# Finding the pressure that gives Mo (bcc) the density we want

The question was at which pressure the density of Mo (bcc) reaches 10.65 g/cm³, within 0.02 g/cm³. I answered it with PBEsol calculations in VASP. Runs are possible at 0, 3, 6, 9 and 12 GPa and at no setting in between.

The run at 0 GPa came first, with 10.38 g/cm³. With the current value too low, and given that pressure raises the density, the sensible next step was 6 GPa. It produced 10.59 g/cm³.

A linear estimate from the last two runs gives about 7.7 GPa. Running at 9 GPa, the nearest setting available, gave 10.69 g/cm³. Neither of the adjacent settings 6 GPa and 9 GPa gets within the tolerance, although 10.65 g/cm³ lies between what they give. The best of them is 9 GPa, with 10.69 g/cm³. By linear interpolation the target would be reached at about 7.8 GPa, which is not one of the available settings.

For reference, here are all of these runs in a table, in the order they were done.

| pressure (GPa) | density (g/cm³) |
|---|---|
| 0 | 10.38 |
| 6 | 10.59 |
| 9 | 10.69 |